Searching crystals that contain gallium for a given band gap

Which of 13 crystals that contain gallium has a band gap of 1.506 eV, within 0.060 eV? The band gap is calculated for one candidate at a time, with revTPSS in VASP. Before these calculations, all structures were relaxed with PBEsol.

The known values of the mean atomic mass for all candidates are as follows.

```json
[
  {"candidate": "Al3GaO6 (R32)", "mean atomic mass (u)": 24.7},
  {"candidate": "Ga3In5 (Pmmm)", "mean atomic mass (u)": 97.9},
  {"candidate": "GaInCu2O4 (P-3m1)", "mean atomic mass (u)": 47.0},
  {"candidate": "LiGaS2 (P-3m1)", "mean atomic mass (u)": 35.2},
  {"candidate": "Al2GaInSe6 (P-6m2)", "mean atomic mass (u)": 71.2},
  {"candidate": "GaAs (zinc blende)", "mean atomic mass (u)": 72.3},
  {"candidate": "Ga2InAs3 (Cmc2_1)", "mean atomic mass (u)": 79.8},
  {"candidate": "GaAlP2 (R3m)", "mean atomic mass (u)": 39.7},
  {"candidate": "GaInAs2 (R3m)", "mean atomic mass (u)": 83.6},
  {"candidate": "AlGaCu2O4 (P-3m1)", "mean atomic mass (u)": 36.0},
  {"candidate": "Ga2InSb3 (R3)", "mean atomic mass (u)": 103.3},
  {"candidate": "GaAlSb2 (R3m)", "mean atomic mass (u)": 85.1},
  {"candidate": "YAlGa2N4 (P-42m)", "mean atomic mass (u)": 38.9}
]
```

The choice here is guided by earlier results for crystals that contain gallium: a higher mean atomic mass mostly comes with a smaller band gap.

The first candidate is Al3GaO6, and its band gap comes out as 4.874 eV.

To bring the value down, the search moves to a higher mean atomic mass. With 97.9 u, Ga3In5 is chosen, and it gives 0.000 eV.

A linear estimate based on the last two results points to a mean atomic mass of about 75.3 u, and GaAs, the nearest remaining candidate at 72.3 u, yields 0.565 eV.

Next comes LiGaS2, whose mean atomic mass of 35.2 u is closest to the linear estimate of 29.7 u. Its result is 1.547 eV.

With this result, the search has found its crystal after four runs.